A screen of crystals that contain phosphorus for a chosen minimum direct gap

The task is to find, among 9 crystals that contain phosphorus, a crystal whose minimum direct gap is 1.574 eV, within 0.200 eV. Each candidate is calculated in turn with PBE as implemented in VASP 6.6.1.

The table below lists the formation energy of the candidates, as obtained in earlier calculations.

| candidate | formation energy (eV/atom) |
|---|---|
| GaIn5P6 (P-4m2) | -0.25 |
| Al5AsP4 (I-4m2) | -0.60 |
| NaLiP2F12 (R-3m) | -2.71 |
| Al3In3As2P4 (Cm) | -0.38 |
| B4SbAs2P (P-42m) | 0.06 |
| K4P3I3 (Cm) | -0.80 |
| CsScPBr (R3m) | -1.24 |
| AlPO4 (C222_1) | -2.67 |
| Al3P3N8 (R-3m) | -0.62 |

Earlier results for crystals that contain phosphorus show that those with a higher formation energy mostly have a smaller minimum direct gap. This tendency guides the choice among the candidates. Starting with Al3In3As2P4, we obtain a minimum direct gap of 1.176 eV. With the result below the target, we continue with Al5AsP4, whose formation energy is lower at -0.60 eV/atom. It gives 1.656 eV. This crystal is therefore the one that was sought, and the search ends after two runs.